### Crystals of two elements: screening by maximum zone-centre phonon frequency without LO shift

Target: a maximum zone-centre phonon frequency without LO shift of 153.3 cm⁻¹ ± 20.0 cm⁻¹, sought among 14 crystals of two elements. Each candidate is a separate MACE-MPA-0 calculation in MACE 0.3.16. The table below lists the volume per atom of each candidate, taken from earlier calculations.

```
candidate	structure	volume per atom (Å³)
Fe4Pt	I4/mmm	12.81
Rh2S3	R-3c	16.88
TlSb2	P6/mmm	29.77
AgO	P4_2/mmc	14.93
Nb2P3	P-6m2	16.40
AlP	wurtzite	20.80
SrGa2	P6/mmm	26.09
V2N	rutile	10.81
MgCd	CsCl type	21.43
TiO2	P2_1/c	9.97
NbC	P6_3/mmc	13.22
Co7Rh	Amm2	11.43
TiCo3	Cu3Au type	11.67
NaSb	P4/mmm	26.49
```

Earlier work on crystals of two elements suggests that their volumes per atom and maximum zone-centre phonon frequencies without LO shift mostly move in opposite directions, a larger volume per atom going with a lower maximum zone-centre phonon frequency without LO shift. That guided the selection here.

The first candidate is V2N, with a maximum zone-centre phonon frequency without LO shift of 605.2 cm⁻¹.

With the result too high, the next choice is NaSb, which has a larger volume per atom (26.49 Å³). The calculation gives 162.8 cm⁻¹.

That matches 153.3 cm⁻¹ closely enough, so the search stops after two runs.